Using Quantum ESPRESSO 7.5 and PBEsol, we look for the pressure at which the calculated bulk modulus of PtS (P4_2/mmc) equals 162 GPa, allowing a deviation of 2 GPa. The calculations in this exercise can only be run at the following settings: 0, 3, 6 and 12 GPa.

We begin with a run at 0 GPa, which gives 150 GPa. Run one took an extreme setting and fell short. Settings on one side are all that is left. Trying 3 GPa gives 163 GPa. This meets the target of 162 GPa within the tolerance, and the search is complete.